# Finding the biaxial strain in its plane that gives ZrHfTiSe6 (single layer) a set film height

Goal: a film height of 3.174 Å ± 0.008 Å for ZrHfTiSe6 (single layer), by varying the biaxial strain in its plane. Calculations: PBEsol, SIESTA. The search is restricted to the settings -2.4, -1.2, 0, +1.2 and +2.4 %.

At −2.4 %: 3.297 Å.
Since the first run, at an end setting, already gave a value that is too high, only one side is left. Next: 0 %, giving 3.213 Å.
The last two runs, joined by a straight line, point to about +1.1 %. At +1.2 %, the closest available, the result is 3.173 Å.
This matches 3.174 Å within the tolerance. The search ends after three runs.